Task: find the strain along [11-20] under uniaxial stress at which the volume per atom of Co6WMo (P-6m2) reaches 11.60 Å³, within 0.01 Å³. Each run calculates the volume per atom with PBE in VASP. Runs are possible only at -1.5, 0, +1.5 and +3 %.

The search starts at 0 % with a result of 11.52 Å³. The current value is too low. Since stretching a crystal usually gives it more volume, the next run uses +3 %, which gives 11.68 Å³. Drawing a straight line through the last two runs puts the target at about +1.5 %. The run at +1.5 %, nearest to it, gives 11.60 Å³. The tolerance is met, which completes the search after three runs.